The task is to locate the pressure for which the volume per atom of TiNbW2C4 (Pmm2) equals 10.725 Å³, with a tolerance of 0.020 Å³. All runs use LAK in VASP. Calculations are available only at 0, 5, 10 and 15 GPa, so the question can be answered only for these settings.

Starting at 5 GPa, the calculation returns 10.889 Å³. As the result is too high and pressure lowers the volume per atom, the search moves to 10 GPa. That run gives 10.728 Å³. This lies within the tolerance, and the search ends.